This entry seeks the share of In replaced by Al at which In6WO12 (R-3) has a mean nearest-neighbour distance of 1.918 Å. A deviation of 0.007 Å is accepted. The runs use PBE in VASP. Each run must use one of the settings 0, 16.7, 50, 83.3 and 100 %.

Run one is at 100 %. It gives 1.884 Å. The opening run used the extreme setting at one end. Its value lay below the target. The remaining candidates all lie on one side of it. Of these, 83.3 % comes next. It yields 1.895 Å. Drawing a straight line through the last two results gives about 48 %. The closest setting available is 50 %. It yields 1.932 Å. The results for 50 % and 83.3 % straddle 1.918 Å. The two settings are neighbours, so no setting lies between them. Neither result is close enough. The closest setting is 50 %, with a value of 1.932 Å. The target would be reached at about 63 % on a straight line.

The following table records each run described above, from first to last.

```
share replaced (%)  mean nearest-neighbour distance (Å)
100                                               1.884
83.3                                              1.895
50                                                1.932
```